# Finding the biaxial strain in the (11-20) plane that gives MgCdHgSe3 (P3m1) a set strain normal to the plane

Task: find the biaxial strain in the (11-20) plane at which the strain normal to the plane of MgCdHgSe3 (P3m1) reaches 1.7 % within 0.2 %, using PBEsol calculations in GPAW. Runs are possible only at -1.6, -0.8, +0.8 and +1.6 %.

Start at -0.8 %, which gives 0.8 %.

So far the value is too low, and a crystal that is stretched in a plane usually gets thinner across it. This points to -1.6 %, giving 1.6 %.

This is within the tolerance of the target, so the search ends.